For TaSe2 (rutile), the isotropic strain giving a volume per atom of 21.06 Å³ within 0.20 Å³ is searched for, using PBE as implemented in the unnamed plane-wave code. The settings considered here are restricted to -3.48, 0, +0.38 and +1.27 %.

The search is begun at +0.38 %, where 23.82 Å³ is found. It is known that a stretched lattice has more volume per atom. With the current value too high, the calculation was therefore repeated at −3.48 %, which yielded 21.18 Å³. The target is thus reached within the tolerance, and the search was completed after two runs.